## Finding the biaxial strain in the (001) plane at which CdTe (zinc blende) reaches a given Poisson's ratio

Aim: find the biaxial strain in the (001) plane at which CdTe (zinc blende) has a Poisson's ratio of 0.3550 (tolerance 0.0010). Method: PBEsol, run in Quantum ESPRESSO. The available settings are -2.4, -1.2, 0, +1.2 and +2.4 %. No runs are possible between or beyond them.

Run 1, at 0 %, gives 0.3477.

Too low so far, and one run does not show which way to move. Second run at -2.4 %: 0.3620.

A straight line through the last two runs reaches the target at about -1.2 %. Nearest available setting is -1.2 %, which gives 0.3543.

This is close enough to 0.3550, so the search ends here, after three runs.